To find the thickness of a film with (11-20) faces at which NbN (NiAs type) has a density of states near the Fermi level of 0.318 states/eV per atom (within 0.020 states/eV per atom), I did a series of r2SCAN+D3(BJ) runs with the unnamed code. I should mention that I'm limited to 4.5, 6, 7.5 and 9 Å, and runs at any other setting aren't possible.

The first run, at 6 Å, gave 0.552 states/eV per atom. Too high, then, though from one point there's no telling which way to go. I therefore did a second run at 9 Å, which came out at 0.313 states/eV per atom. So 9 Å does the job, giving 0.313 states/eV per atom against the target of 0.318 states/eV per atom, and it took two runs.